### Density of Cs2LiSbI6 (Fm-3m) as a function of pressure

Target: density of Cs2LiSbI6 (Fm-3m) equal to 5.107 g/cm³ (tolerance 0.060 g/cm³). Varied: pressure. Method: PET-OMAD-S, UPET 0.3.1. The data set contains runs at 0, 1.5, 3 and 6 GPa and at no other settings.

A first calculation at 0 GPa gives 4.689 g/cm³.

Value so far: too low. Physically, pressure raises the density. The search therefore moves to 3 GPa, with the result 5.379 g/cm³.

A linear estimate based on the last two runs gives 1.8 GPa. The closest available setting is 1.5 GPa. It yields 5.082 g/cm³.

This value meets the target within the tolerance, and the search is finished after three runs.